WSe2 (P6_3/mmc): finding the biaxial strain in the (0001) plane that gives a chosen mean nearest-neighbour distance

The task is to find the biaxial strain in the (0001) plane that gives WSe2 (P6_3/mmc) a mean nearest-neighbour distance of 2.5109 Å, to within 0.0007 Å. The mean nearest-neighbour distance is calculated with GFN1-xTB in tblite. The available runs are limited to -2.25, -1.5, -0.75 and 0 %.

We begin at 0 %. The result is 2.5198 Å.

The current value is too high. Since stretching a crystal usually moves its atoms apart, the setting should move accordingly. The next run uses -1.5 %. Its value is 2.5105 Å.

This meets the target of 2.5109 Å within the tolerance. The search stops after two runs.

By interpolation, a value of precisely 2.5109 Å corresponds to about -1.435 %.